Out of 11 films that contain oxygen, the search looks for one with an ionisation energy of 5.89 eV ± 0.10 eV. Each candidate is calculated in turn with HSE06 in VASP. Prior to these calculations, all structures had been relaxed using PBEsol.

For reference, the band gaps of the candidates, taken from earlier calculations, are as follows.

```
candidate          crystal structure                     film  band gap (eV)
MgGeO3(100)                     C2/m                    6.2 Å          5.391
Li2O(311)                          –  14 Å, Li at the surface          3.899
Mg3ZnO4(11-20)                  R-3m                    4.5 Å          2.084
ThZrAg2P2O2(100)                   –   8 Å, Zr at the surface          0.671
MgO(001)                   rock salt                   16.8 Å          5.028
HfTiO4(100)                     Pmma                    3.9 Å          4.396
AgIO4(100)                     I-42m                   10.4 Å          1.772
AlIn2Cu3O6(100)                    –   14 Å, O at the surface          1.271
MgZnO2(100)                     Pmmn                    9.0 Å          2.418
MgZn3O4(11-20)                  P3m1                    8.1 Å          3.342
Sc2InCu3O6(11-20)                  –  10 Å, In at the surface          2.038
```

The search draws on a tendency seen in earlier results for films that contain oxygen, where those with a larger band gap mostly also have a higher ionisation energy.

HfTiO4(100) is taken first. Its ionisation energy comes out as 8.17 eV.

The value is above the target. Next comes a crystal with a smaller band gap: Mg3ZnO4(11-20), at 2.084 eV. Its result is 5.25 eV.

On a straight line through the last two points, the target corresponds to a band gap of approximately 2.591 eV. The nearest remaining crystal, MgZnO2(100) (2.418 eV), gives 5.87 eV.

This value lies within the tolerance, which identifies the crystal sought. The search stops after three runs.